The task is to find the biaxial strain in the (010) plane at which SiGe4 (Imma) has a density of 4.840 g/cm³, within 0.007 g/cm³. The calculations are carried out with PET-MAD-S 1.6 in UPET 0.3.1. Calculations can only be run at the following settings: -2.25, -1.5, -0.75 and 0 %.

We start at 0 %, which gives 4.740 g/cm³. The current value is too low, and stretching a crystal usually lowers its density. This points towards −0.75 %, where the result is 4.791 g/cm³. From a straight line through the two most recent points, the target lies near −1.47 %. At −1.5 %, the nearest available setting, the result is 4.840 g/cm³. The target of 4.840 g/cm³ is met within the tolerance, and the search ends here.